This search looks for a band gap of 0.144 eV, within 0.030 eV, among 8 crystals of space group C2 that contain sulfur. Each candidate is calculated in turn with LDA in SIESTA.

The table below lists the known mean atomic mass of each candidate.

| candidate | mean atomic mass (u) |
|---|---|
| ZnCd2S3 | 64.40 |
| Ga2Cu2TeS3 | 61.29 |
| Zn2Cd4TeS5 | 72.36 |
| Li2Ga2TeS3 | 47.14 |
| Ga2Au2TeS3 | 94.65 |
| Zn2Cd4Te3S3 | 88.28 |
| Te8S | 116.98 |
| Al2Cu2TeS3 | 50.60 |

In earlier results for crystals of space group C2 that contain sulfur, a higher mean atomic mass usually accompanies a smaller band gap. Candidates are chosen with this in mind. We start with Zn2Cd4Te3S3, which gives 0.661 eV. This exceeds the target. The next candidate has a higher mean atomic mass. We choose Te8S, with 116.98 u, which yields 0.155 eV. It matches 0.144 eV within the tolerance. The search ends after two runs.